Among 10 crystals that contain tin, one with a longitudinal speed of sound of 4.98 km/s within 0.10 km/s is sought. PET-OMAD-S calculations in UPET, one candidate at a time. Known mean atomic mass of each candidate:

```
candidate                  mean atomic mass (u)
Cu2Au3Sn (P1)                            139.45
Si4GeSn (C222_1)                          50.61
Cu2AgSn (Pmn2_1)                          88.42
Cu2SnS3 (Cm)                              57.00
GeSnO3 (cubic perovskite)                 47.87
SiSn2Pb (R3m)                            118.18
Si3Ge4Sn (P-43m)                          61.69
Hg6Sn2TeSe7 (Pm)                         132.58
WSiSn (Cm)                               110.21
LiSnSb (Cmc2_1)                           82.47
```

Previous results for crystals that contain tin mostly pair a higher mean atomic mass with a lower longitudinal speed of sound, and candidates are chosen accordingly.

1. For Si4GeSn, the first candidate, longitudinal speed of sound is 5.82 km/s.
2. Above the target, so a higher mean atomic mass is tried next. LiSnSb, at 82.47 u, gives 3.14 km/s.
3. A straight line through the last two results gives a mean atomic mass of about 60.60 u. The nearest candidate left, Si3Ge4Sn with 61.69 u, gives 5.01 km/s.

Close enough to 4.98 km/s, so this is the crystal sought.